### Finding the strain along [0001] under uniaxial stress that gives SiC (R3m) a chosen volume per atom

Runs in UPET with PET-MAD-S 1.6 are used to find the strain along [0001] under uniaxial stress at which the volume per atom of SiC (R3m) comes to 10.385 Å³, to within 0.010 Å³. The choice is restricted to -0.75, 0, +0.75 and +1.5 %.

First run at 0 %: the result is 10.350 Å³. So far the result is too low. It is known that stretching a crystal usually gives it more volume. The search therefore moves to +1.5 %, which gives 10.474 Å³. A straight line through the last two runs reaches the target at about +0.42 %. The nearest available setting, +0.75 %, gives 10.410 Å³. The results for 0 % and +0.75 % lie on either side of 10.385 Å³. These are adjacent settings, so there is nothing left to try, and neither is within the tolerance. Of the two, +0.75 % comes closer with 10.410 Å³. Interpolating linearly gives about +0.44 % for the target.

Each run is listed below in the order it was done.

```
strain (%),volume per atom (Å³)
0,10.350
1.5,10.474
0.75,10.410
```